The Grüneisen parameter of 9 crystals that contain gold is computed candidate by candidate at the PBEsol level in VASP until a value of 0.8 within 0.1 is obtained. Values of the formation energy from earlier calculations are given below for all candidates.

```
candidate              formation energy (eV/atom)
HfZnAu2 (Heusler)                         -0.4728
CdAu3 (Cu3Au type)                        -0.1280
MgAuSb (half-Heusler)                     -0.4506
ScInAu2 (Heusler)                         -0.6648
CaAuAs (half-Heusler)                     -0.7236
ScAuO2 (P6_3/mmc)                         -2.2838
InAuO2 (P6_3/mmc)                         -1.0359
ZnAu (CsCl type)                          -0.2190
TiAu (P4/nmm)                             -0.4742
```

Candidates are selected on the basis that, for crystals that contain gold, earlier results mostly link a higher formation energy with a larger Grüneisen parameter. The first candidate, MgAuSb, yields a Grüneisen parameter of 1.9. A lower formation energy is sought next because the value is too high, and InAuO2, with a formation energy of -1.0359 eV/atom, gives 1.0. Since this result is too high, a crystal with a lower formation energy is selected next: ScAuO2, with -2.2838 eV/atom, which gives 0.8. A value of 0.8 is obtained for ScAuO2, which meets the target of 0.8, and the search is concluded after three runs.